### ScInN2 (R-3m): finding the right biaxial strain in the (0001) plane for a target density

We want the density of ScInN2 (R-3m) at 6.02 g/cm³, within 0.02 g/cm³, and need the biaxial strain in the (0001) plane that gets us there. Method: PET-OMat-S, program: UPET 0.3.1. The available settings are limited to 0, +1.2, +2.4 and +3.6 %, and the answer must be sought among these.

At 0 % the first run comes out at 6.35 g/cm³.

With the value too high and knowing that stretching a crystal usually lowers its density, we step over to +2.4 %. That run gives 6.13 g/cm³.

From a straight line through the two latest results, the target should be near +3.6 %. At +3.6 %, the closest option, the result is 6.03 g/cm³.

Close enough to 6.02 g/cm³, so we're done.